Which biaxial strain in the (100) plane gives the density we want for Ba2TaSnO6 (P4/mmm)

The question for this entry: at which biaxial strain in the (100) plane does the density of Ba2TaSnO6 (P4/mmm) reach 7.820 g/cm³, within 0.020 g/cm³? We answer it with PBEsol calculations in VASP 6.6.1. Runs are possible only at -1.2, 0, +1.2 and +2.4 %.

We start at 0 % and get 7.672 g/cm³. Our last value was too low, and since stretching a crystal usually lowers its density, we know where to look next. The run at −1.2 % gives 7.812 g/cm³. That meets the target of 7.820 g/cm³ within the tolerance, so no further runs are needed.